The question is which of 10 crystals of space group P3m1 that contain nitrogen has a mean nearest-neighbour distance of 1.934 Å, within 0.010 Å. The mean nearest-neighbour distance is calculated with revPBE in Quantum ESPRESSO, one candidate at a time.

The mean atomic mass is already known for every candidate, as listed below.

| candidate | mean atomic mass (u) |
|---|---|
| NbWCN | 75.69 |
| GaAlN2 | 31.18 |
| NbMoCN | 53.72 |
| YAl2N3 | 30.82 |
| Hf2TiC2N | 73.81 |
| ScAl2N3 | 23.49 |
| Al2GaN3 | 27.62 |
| Hf2NbC2N | 81.32 |
| TiNbCN | 41.70 |
| Ga2AsN | 57.09 |

What helps in picking candidates is that, for crystals of space group P3m1 that contain nitrogen, earlier results mostly pair a higher mean atomic mass with a larger mean nearest-neighbour distance.

The first candidate is Hf2TiC2N, and its mean nearest-neighbour distance comes out at 2.247 Å.

To bring the value down, the next candidate needs a lower mean atomic mass. That is ScAl2N3, with 23.49 u, which gives 1.943 Å.

With 1.943 Å, ScAl2N3 is close enough to 1.934 Å. The search needed two runs.